The task: find one of 11 crystals of space group P4/nmm whose band gap is 2.3 eV, within 0.2 eV. We calculate candidates one by one with LDA in VASP. The geometries are those relaxed with PBE, not with the method used for the values.

We already know the mean atomic mass for each candidate:

```
candidate   mean atomic mass (u)
ZrSO                          46
BaSrTiRuO6                    47
LaHO                          52
LaCoSi                        75
CuBiTeO                      104
Cu2Sb                         83
MnGeSn                        82
BaClF                         64
BaSrScNbO6                    46
CaClF                         32
LiLaTiO4                      37
```

For crystals of space group P4/nmm, earlier results link the two properties: when the mean atomic mass is higher, the band gap is mostly smaller. We choose candidates with this in mind.

We start with LaCoSi. The result is 0.0 eV. The value falls short. We choose LaHO, whose mean atomic mass of 52 u is lower. The calculation yields 2.1 eV. This is the crystal we are looking for, so the search ends.